### Search among crystals that contain gallium for a given maximum zone-centre phonon frequency without LO shift

Which of 12 crystals that contain gallium has a maximum zone-centre phonon frequency without LO shift of 629 cm⁻¹, within 20 cm⁻¹? The maximum zone-centre phonon frequency without LO shift is calculated for one candidate at a time with PBEsol in the unnamed code. The mean atomic mass of each candidate is already known and is listed below.

```
candidate   structure  mean atomic mass (u)
AlGa2N3          Imm2                 34.74
Ga3In4As7         R3m                 85.21
Sc2Ga2As3N     I4/mmm                 58.52
AlGaCu2Se4        I-4                 67.46
AlGa2In3N6       P3m1                 49.58
GaNiCu           P3m1                 63.99
YGaPt2       P6_3/mmc                137.20
GaCl2            Pnna                 46.87
GaAgPtRu        F-43m                118.44
Al5GaAs6         Pmm2                 54.51
Y2Sc5GaN8      P4/mmm                 36.52
AlGa2As3         P3m1                 65.20
```

Within crystals that contain gallium, earlier work shows that a lower maximum zone-centre phonon frequency without LO shift is mostly found together with a higher mean atomic mass, and candidates are chosen accordingly.

1. Starting with GaNiCu, one obtains 259 cm⁻¹.
2. The value lies below the target, so AlGa2N3, whose mean atomic mass of 34.74 u is lower, is calculated next, giving 698 cm⁻¹.
3. The straight line through the two most recent results meets the target at a mean atomic mass of about 39.34 u. Nearest of the rest is Y2Sc5GaN8, at 36.52 u, with a result of 631 cm⁻¹.

With 631 cm⁻¹, Y2Sc5GaN8 satisfies the target of 629 cm⁻¹, after three runs.